# Looking through crystals of space group P3m1 that contain selenium for a given minimum direct gap

Goal: a minimum direct gap of 0.172 eV, within 0.030 eV, among 9 crystals of space group P3m1 that contain selenium. The minimum direct gap comes from rev-vdW-DF2 calculations in CP2K 2026.2, one candidate at a time. The formation energy of each candidate is known from earlier calculations and is listed below.

| candidate | formation energy (eV/atom) |
|---|---|
| W4TeSe4S3 | -0.6144 |
| HfSn2Se3S3 | -0.7389 |
| GeBi3SbSe7 | -0.3508 |
| GaIn3Se2S2 | -0.5531 |
| Ge2SnTe2Se | -0.2438 |
| Mo4Se5S3 | -0.7825 |
| ZrSn2Se3S3 | -0.7368 |
| W2SeS3 | -0.8889 |
| Cd5HgSe3S3 | -0.5776 |

Earlier results for crystals of space group P3m1 that contain selenium show that those with a higher formation energy mostly have a smaller minimum direct gap. This guides the choice of the next candidate.

The calculation for GaIn3Se2S2, the first candidate, gives 0.215 eV. The result is above the target. I turn to a crystal with a higher formation energy, GeBi3SbSe7 (-0.3508 eV/atom), which gives 0.179 eV. So this is the crystal that fits the target of 0.172 eV. The search ends after two runs.